Matching a required effective hole mass within a set of crystals that contain magnesium

The task is to find which of 9 crystals that contain magnesium has an effective hole mass of 0.75 mₑ, within 0.07 mₑ. The effective hole mass is calculated with mBJ in VASP, one candidate at a time. A word on the structures: they were relaxed with PBEsol before the calculations reported here. The table below lists the minimum direct gap of each candidate, as known from earlier calculations.

| candidate | minimum direct gap (eV) |
|---|---|
| MgSe (zinc blende) | 4.05 |
| MgHgSe2 (P3m1) | 1.19 |
| MgSiS3 (R-3) | 2.78 |
| Mg2SiGeN4 (Pc) | 4.95 |
| MgSe2O5 (C2/c) | 4.51 |
| CaMgZn4As4 (P2/m) | 0.94 |
| MgZn2SeS2 (P3m1) | 3.29 |
| MgAl2C2 (P-3m1) | 3.71 |
| Mg4ZnSnO6 (P2/m) | 1.61 |

Earlier results for crystals that contain magnesium show that those with a larger minimum direct gap mostly have a larger effective hole mass. This guides the choice of the next candidate. For CaMgZn4As4, the first candidate, the calculation gives an effective hole mass of 0.22 mₑ. This is too low, so the next candidate should have a larger minimum direct gap: MgSiS3, with a minimum direct gap of 2.78 eV. It gives 0.81 mₑ. With this, the crystal that matches the target of 0.75 mₑ has been found.